# Which biaxial strain in the (001) plane gives AlGa3P4 (Amm2) the strain normal to the plane we want?

The task is to find the biaxial strain in the (001) plane at which AlGa3P4 (Amm2) has a strain normal to the plane of 1.819 %, within 0.200 %. I use PW91 in GPAW for the calculations. Runs are available at -2, -1, +1 and +2 % and at no other setting.

I begin with +1 %, which yields −0.942 %. The current result is too low. I use the fact that a crystal that is stretched in a plane usually gets thinner across it to choose the side, and run −1 %. The result is 0.887 %. By a straight line through the two most recent points, the target lies at about −2.0 %. At −2 %, the closest setting I can use, I get 1.788 %. The result lies within the tolerance, so I am done after three runs.